## Searching over the pressure for a chosen density of ZrPbN2 (P3m1)

To find the pressure at which the density of ZrPbN2 (P3m1) comes to 7.57 g/cm³ (within 0.04 g/cm³), I ran LDA calculations in CP2K 2026.2. The available runs are at 0, 1.5, 3, 4.5 and 6 GPa, and computing at any other setting was not possible.

The first run, at 0 GPa, gives 7.08 g/cm³. The value so far is too low. Since pressure raises the density, the next setting to try is 1.5 GPa, which gave 7.37 g/cm³. Linearly, the last two runs point to about 2.5 GPa. I used 3 GPa, the nearest setting, and got 7.58 g/cm³. Close enough: the result is within tolerance, and three runs were needed in total.